## Tuning the strain normal to the plane of V2AlC (P6_3/mmc) by adjusting the biaxial strain in the (0001) plane

For V2AlC (P6_3/mmc), the aim is a strain normal to the plane of 1.1 % within 0.1 %. The biaxial strain in the (0001) plane is varied, and each setting is calculated with PET-OMAD-S in UPET. The calculations are restricted to the following settings: -2, -1, +1 and +2 %.

A first calculation at +2 % gives a value of −1.2 %.
Because a crystal that is stretched in a plane usually gets thinner across it, a result that is too low tells us which side of the range to try next. We therefore choose −1 % and obtain 0.6 %.
A straight line through the last two runs reaches the target at about −1.8 %. The nearest available setting is −2 %, which gives 1.2 %.
Since this matches the target of 1.1 % within the tolerance, no further runs are needed.